At what share of La replaced by Y does the effective electron mass of La2Zr2O7 (Fd-3m) come to 0.78 mₑ, within 0.01 mₑ? This is settled by calculations with VASP using LAK. The structures had been optimised beforehand with r2SCAN, a different method from that of the present calculations. Calculations are available only at 0, 25, 50, 75 and 100 %, so the answer has to be drawn from these settings.

The first run, at 25 %, gives 0.94 mₑ. Being too high, the value calls for a second run to find the direction, and at 75 % this yields 0.81 mₑ. Continuing in the same direction, the next run at 100 % returns 0.78 mₑ. The result is therefore close enough to the target, and the search concluded after three runs.

The following table gathers all of the runs just described, kept in their original sequence.

| share replaced (%) | electron mass (mₑ) |
|---|---|
| 25 | 0.94 |
| 75 | 0.81 |
| 100 | 0.78 |